**Targeting a prescribed density of Na4SnO3 (Cc) via the biaxial strain in the (100) plane**

We determine the biaxial strain in the (100) plane at which the density of Na4SnO3 (Cc) reaches 3.30 g/cm³ within 0.01 g/cm³, using PBEsol calculations in VASP. Calculations are available only at the following settings: -2.4, -1.6, -0.8 and 0 %.

At 0 %, the initial calculation yields 3.22 g/cm³.

The result so far is too low. Given that stretching a crystal usually lowers its density, -1.6 % is chosen next and yields 3.30 g/cm³. With this result inside the tolerance, the search concludes after two runs.